# Selection from crystals of space group Fm-3m that contain chlorine by density

For 15 crystals of space group Fm-3m that contain chlorine, the aim was to find one with a density of 2.890 g/cm³, within 0.100 g/cm³. The density was obtained one candidate at a time, with r2SCAN in VASP 6.6.1. The following table lists the mean atomic mass of each candidate, as already known:

| candidate | mean atomic mass (u) |
|---|---|
| Cs2GeCl6 | 61.2 |
| Cs2SnPbCl6 | 80.4 |
| K2TiCl6 | 37.6 |
| K2NaAsCl6 | 38.9 |
| TiSnCl6 | 47.4 |
| Rb2LaAgCl6 | 63.0 |
| K3ScCl6 | 37.5 |
| Li8ICl7 | 26.9 |
| Tl2SnCl6 | 82.2 |
| Rb2PbClF6 | 52.8 |
| Cs3ScCl6 | 65.6 |
| Rb2InAgCl6 | 60.6 |
| Tl3BiCl6 | 103.5 |
| K2AgSbCl6 | 52.1 |
| Cs2ReCl6 | 73.9 |

The candidates were chosen with the help of earlier results for crystals of space group Fm-3m that contain chlorine, in which a higher mean atomic mass mostly goes together with a higher density.

The first candidate taken was K2NaAsCl6, and its density came out as 2.368 g/cm³.

Too low, so the search moved to a higher mean atomic mass, choosing K2AgSbCl6 at 52.1 u. It gave 2.925 g/cm³.

The target of 2.890 g/cm³ is met within the tolerance, so this crystal is the one that was sought.